We're searching for the pressure that gives BaSnO3 (cubic perovskite) a heat capacity at 300 K of 21.19 J/(K·mol of atoms), plus or minus 0.07 J/(K·mol of atoms), by running PBEsol in Quantum ESPRESSO at several settings. Runs exist for 0, 5, 10 and 20 GPa. Those are the only settings we can pick from.

Our first setting is 10 GPa, and it gives 20.43 J/(K·mol of atoms). That's too low, but one run doesn't tell us which way to go, so we try 0 GPa next. It gives 21.23 J/(K·mol of atoms). That meets the target of 21.19 J/(K·mol of atoms) within the tolerance. The search took two runs in total. An interpolation between the runs puts an exact 21.19 J/(K·mol of atoms) at roughly 0.50 GPa.